## Finding the pressure at which LiGaAsCl (I2_12_12_1) reaches a target band gap

We want to know at which pressure the band gap of LiGaAsCl (I2_12_12_1) comes to 1.108 eV, allowing 0.010 eV either way. PBE calculations in the unnamed code will tell us. In this exercise, calculations are limited to 0, 1.5, 3 and 6 GPa.

Our first run is at 0 GPa. The result is 1.195 eV. Our first run sat at the end of the range of settings, and its value came out too high. Only settings on one side remain, so we try 3 GPa next, which gives 1.075 eV.

The linear estimate from the last two runs is about 2.2 GPa. Of the available settings, 1.5 GPa is nearest. It gives 1.128 eV. Between 1.5 GPa and 3 GPa there is no other setting to try, and the target of 1.108 eV falls between their results. Neither result is within the tolerance. We report 1.5 GPa as the closest, with 1.128 eV, and note that a straight line between the two results crosses 1.108 eV at about 2.1 GPa.

The table gives the complete set of runs described above, from first to last.

```
pressure (GPa)  band gap (eV)
0                       1.195
3                       1.075
1.5                     1.128
```